The task is to find the pressure at which Ba2NbBiO6 (P4/mmm) has a lattice parameter c of 8.656 Å, to within 0.007 Å. Calculations with PBE, run in VASP 6.6.1, are used for this. Runs can be carried out at 0, 1.5, 3, 4.5 and 6 GPa, and at no other setting.

The search starts at 3 GPa. The result there is 8.582 Å. So far the value is too low. It is known that pressure usually shortens the lattice parameters. The search therefore moves to 0 GPa, with the result 8.660 Å. This agrees with the target of 8.656 Å to within the tolerance, which ends the search after two runs. By interpolation between the runs, the exact target of 8.656 Å would lie at about 0.15 GPa.